Finding the biaxial strain in the (0001) plane that gives Ga6AsP5 (P3m1) a chosen band gap

The question is at which biaxial strain in the (0001) plane the band gap of Ga6AsP5 (P3m1) reaches 0.807 eV. A tolerance of 0.020 eV is allowed. Calculations with PBE in VASP answer it. We can run the calculation at -1, 0, +1 and +2 %, and at no other setting.

At 0 %, the first run yields 0.934 eV. The result exceeds the target. We need a second point to see the trend. At +2 %, the value is 0.667 eV. A linear estimate puts the target at about +1.0 %. The closest setting we can use is +1 %. This yields 0.799 eV. This matches the target of 0.807 eV within the tolerance. The search ends after three runs.